Looking for the strain along [11-20] under uniaxial stress that gives SiGe11 (P3m1) a uniaxial stress of 1.505 GPa (within 0.200 GPa). Using Tersoff in LAMMPS 22 Jul 2025. The available settings are -1.5, -0.75, +0.75 and +1.5 %. Nothing in between can be run.

First run at −0.75 %: −1.077 GPa. The result is too low. From physics, more stretching needs more tensile stress. So the search goes to +1.5 %. It gives 2.143 GPa. From a straight line through the last two results: about +1.05 %. Nearest setting, +0.75 %, gives 1.078 GPa. There is no setting that works. +0.75 % gives a result on one side of 1.505 GPa, +1.5 % on the other. Both are outside the tolerance. We keep +0.75 %, with 1.078 GPa, as the closest. Between the two, a straight line reaches the target at about +1.05 %.